Picking out a crystal with the right estimated Vickers hardness from crystals that contain nitrogen

The task is to pick, from 11 crystals that contain nitrogen, a crystal whose estimated Vickers hardness is 10.5 GPa, give or take 0.4 GPa. Each candidate is calculated in turn with PET-MAD-S 1.6, using UPET. Before we begin, it helps to look at the bulk modulus of each candidate. The values come from earlier calculations and are shown below.

```
candidate,structure,bulk modulus (GPa)
Al5GaN6,P31m,192.8
Al4In2PN5,P3m1,152.9
Al2GaInN4,Pm,185.5
Al3GaPN3,P1,158.1
Ga5AsN4,Cm,149.2
Ga2InN3,I-4m2,170.3
Al6PN5,P3m1,163.4
Al4P3N,P-43m,103.7
Si3Ge3N8,C2,242.4
GaB4N5,R3m,306.5
Ga3AsN2,Imm2,128.1
```

Among crystals that contain nitrogen, a higher bulk modulus mostly goes together with a higher estimated Vickers hardness, as earlier results show. This gives us a useful hint for choosing the next candidate.

We begin the search with Si3Ge3N8. The result is 20.1 GPa.

Since the value exceeds the target, the next candidate should have a lower bulk modulus. The calculation for Al6PN5, whose bulk modulus is 163.4 GPa, gives 13.7 GPa.

If we draw a straight line through the last two results, it reaches the target at a bulk modulus of roughly 123.9 GPa. The closest remaining candidate is Ga3AsN2 (128.1 GPa), which gives 10.7 GPa.

This matches the target of 10.5 GPa, so this crystal is the one we were looking for. The search took three runs.